This section finds the biaxial strain in the (001) plane that gives NaCl (rock salt) a minimum direct gap of 5.06 eV, within 0.01 eV. All runs used PBEsol as implemented in ABINIT 10.8.3. Only -1.5, -0.75, 0, +0.75 and +1.5 % are available as settings for the runs.

At +0.75 %, the result is 4.93 eV. This is too low. To find the direction, we made a second run at +1.5 %, which gives 4.89 eV. The linear estimate is −1.69 %. The nearest setting we can use is −1.5 %. It gives 5.06 eV. This is within the tolerance, and the search ends.